The question is which pressure brings the band gap of BaSrO2 (P4/mmm) to 3.2 eV, within 0.1 eV. It is answered by HSE06@PBE calculations carried out with GPAW. The calculations used crystal structures relaxed with PBEsol. Runs are available at 0, 3, 6 and 12 GPa and at no intermediate or further settings.

At 3 GPa, the first calculation gives 3.6 eV.

Because the value is too high and one point does not give the direction, the next run is at 12 GPa. The result is 3.2 eV. This meets the target: at 12 GPa, the value is 3.2 eV.